This section seeks the biaxial strain in the (100) plane that brings the density of Zr2CN (P4/mmm) to 6.707 g/cm³ within 0.020 g/cm³, using a series of PET-MAD-S 1.6 calculations in UPET. The set of settings at which calculations were possible is limited to -1.5, 0, +1.5 and +3 %.

A first run is made at 0 %, giving 6.866 g/cm³.

The search has so far produced a value that is too high. As stretching a crystal usually lowers its density, the next run is made at +3 %, which returns 6.577 g/cm³.

A straight line through the last two results reaches the target at about +1.7 %. The nearest available setting is +1.5 %, which gives 6.720 g/cm³.

Since this agrees with the target of 6.707 g/cm³ to within the tolerance, the search concludes after three runs.